We look for a crystal among 13 crystals that contain antimony whose band gap is 5.01 eV, to within 0.10 eV. Each candidate is calculated in turn with PBE0@PBE, using GPAW. Structural relaxation had been done separately, with PBE, prior to the calculations reported here.

Each candidate's mean atomic mass, which is known beforehand, is given below.

```
candidate         mean atomic mass (u)
BaSb2O6 (P-31m)                   53.0
Al4SbAsP2 (Pmm2)                  45.8
Al6Sb2AsP3 (C2)                   47.8
NaSbO3 (R-3)                      38.5
BiSbO4 (Cmmm)                     65.8
GaSbO4 (P3_121)                   42.6
Cd2Sb2O7 (Fd-3m)                  52.8
Al3SbAs2O12 (C2)                  30.3
BiSb (R3m)                       165.4
Na2SbH2I (Pm)                     49.4
CaSb2O6 (P-31m)                   42.2
HgSbS2Cl (Pnma)                   84.4
K2NbSbO6 (Fm-3m)                  38.9
```

For crystals that contain antimony, previous results indicate that the band gap is mostly smaller where the mean atomic mass is higher. This trend is used to choose candidates. We start with BiSb, which gives 0.52 eV. To bring the value up, we go to a lower mean atomic mass. The candidate BiSbO4, at 65.8 u, gives 2.52 eV. This is too low, so a crystal with a lower mean atomic mass is next: NaSbO3, whose mean atomic mass is 38.5 u. It gives 4.96 eV. The search is complete after three runs, with this crystal as the result.